We want the thickness of a film with (110) faces at which InSb (zinc blende) has an ionisation energy of 4.53 eV, within 0.01 eV. The calculations for this are done with PBE in VASP. One practical point before we go on: calculations can be done only at 4.7, 7, 9.4 and 11.7 Å.

At 7 Å, the first calculation gives 4.60 eV. The result is too high, but a single run does not show which way to move. A second run at 4.7 Å gives 4.80 eV. Moving in this direction made things worse, so next we try 11.7 Å, on the other side, and get 4.53 eV. Good, that lies within the tolerance of the target value. The search ends here.